Finding the pressure that gives Pb2TeS (P4/nmm) a chosen mean nearest-neighbour distance

The question is this. At which pressure does the mean nearest-neighbour distance of Pb2TeS (P4/nmm) reach 2.93 Å, within 0.01 Å? We answer it with calculations using PBEsol in GPAW 26.7.0. Runs can only be made at 0, 1.5, 3 and 4.5 GPa.

The search begins at 0 GPa, and this run gives 2.96 Å. Here the result is too high. Since pressure usually brings the atoms closer together, we can tell where to look rather than guess. The next run uses 3 GPa, and it yields 2.91 Å.

A linear estimate from the last two runs puts the target at about 1.8 GPa. The closest setting we can use is 1.5 GPa, and it gives 2.93 Å. That is close enough to 2.93 Å, and we can stop here.